The runs below seek the biaxial strain in the (001) plane at which FeCo3 (Cmmm) has an in-plane stress of 4.81 GPa, within 1.00 GPa. All of them were carried out with PBEsol in Quantum ESPRESSO 7.5. The settings available for runs are -2.4, -1.2, +1.2 and +2.4 %, and each run uses exactly one of them.

The initial run is made at -1.2 % and gives -5.59 GPa. The value so far was too low, and since more stretching needs more tensile stress, the search moved to +1.2 %, which gave 5.12 GPa. This meets the target of 4.81 GPa within the tolerance, and the search stopped after two runs in total. By interpolation between the calculated points, the value would be exactly 4.81 GPa at about +1.13 %.